**Screening gallium-doped crystals that contain carbon for a target change in volume per atom**

Among 10 gallium-doped crystals that contain carbon, a crystal is sought whose change in volume per atom lies within 0.1 % of 1.1 %. The change in volume per atom is obtained candidate by candidate from SevenNet-0 calculations in SevenNet 0.13.0.

For each candidate, the distance to the site's neighbours has been determined in earlier calculations. These values are as follows.

| candidate | crystal structure | defect | mean distance to neighbours (Å) |
|---|---|---|---|
| CaCdC2O6 | R-3 | Ga-doped, cell of 40 atoms | 1.7697 |
| Si14GeC | P3m1 | Ga-doped, cell of 64 atoms | 2.4037 |
| SiC | Imm2 | Ga-doped, cell of 30 atoms | 2.0607 |
| Ti5Al2C3 | R-3m | Ga-doped, cell of 40 atoms | 2.9790 |
| MgCdC2O6 | R-3 | Ga-doped, cell of 40 atoms | 2.0350 |
| MoSiC2 | R3m | Ga-doped, cell of 28 atoms | 2.0272 |
| Si3GeSnC3 | P3m1 | Ga-doped, cell of 32 atoms | 2.4104 |
| WSiC2 | P3m1 | Ga-doped, cell of 32 atoms | 1.9955 |
| SiGe4C | P3m1 | Ga-doped, cell of 24 atoms | 2.4270 |
| HfSiC2 | R3m | Ga-doped, cell of 28 atoms | 2.1081 |

Earlier results for gallium-doped crystals that contain carbon show that those with a larger distance to the site's neighbours mostly have a smaller change in volume per atom, and this guides the choice of candidates. The first candidate is Ga-doped MoSiC2, whose change in volume per atom comes out as 1.4 %. The last result is too high, so a crystal with a larger distance to the site's neighbours was taken next: Ga-doped HfSiC2, with a distance to the site's neighbours of 2.1081 Å. It gave 1.2 %. The result matches the target of 1.1 %, so this is the crystal that was looked for.